Finding a suitable density among crystals that contain titanium

Which of 12 crystals that contain titanium has a density of 10.501 g/cm³, within 0.200 g/cm³? To answer this, we calculate the density with PBEsol in VASP 6.6.1, one candidate at a time.

For each candidate we already know the mean atomic mass, as the following table shows.

| candidate | mean atomic mass (u) |
|---|---|
| Ti2AuPd (Pmm2) | 99.8 |
| Hf4Ti4CN7 (Amm2) | 63.5 |
| Ba4ZrTiSn2O12 (I4/mmm) | 55.9 |
| HfTiPb2S6 (Amm2) | 83.3 |
| Ti3NbO8 (Immm) | 30.4 |
| TiNi2Ag (Heusler) | 68.3 |
| Hf2TiSiO8 (Pm) | 46.7 |
| Ti2NbC3 (P-3m1) | 37.4 |
| Ti3RuOs2 (P-3m1) | 104.2 |
| SrSc2TiO6 (P4/mmm) | 32.1 |
| TiNbMoN3 (P3m1) | 46.5 |
| ZrTiMo4N6 (P-3m1) | 50.6 |

The choice is guided by earlier results for crystals that contain titanium. In these, a higher mean atomic mass mostly comes with a higher density.

Our first choice is SrSc2TiO6, and its density turns out to be 4.303 g/cm³.

As the value falls short of the target, a crystal with a higher mean atomic mass is chosen next. This is Ti2AuPd, at 99.8 u, and the result is 10.623 g/cm³.

Since the result lies within the tolerance of the target, this is the crystal we were searching for.